### Finding the pressure at which C4S3N5 (P-1) reaches a set lattice parameter c

For C4S3N5 (P-1) I look for the pressure that brings the lattice parameter c to 9.691 Å, give or take 0.020 Å, using rVV10 in the unnamed code. My calculations are restricted to 0, 1, 2 and 4 GPa, so the answer has to come from those runs.

Starting point: 0 GPa, giving 9.924 Å. The value so far is too high. Since pressure usually shortens the lattice parameters, I moved to 1 GPa, which gives 9.791 Å. Drawing a straight line through the last two results, I expect the target near 1.8 GPa. I run the closest setting, 2 GPa, and get 9.688 Å. The result matches the target of 9.691 Å closely enough, so I end the search.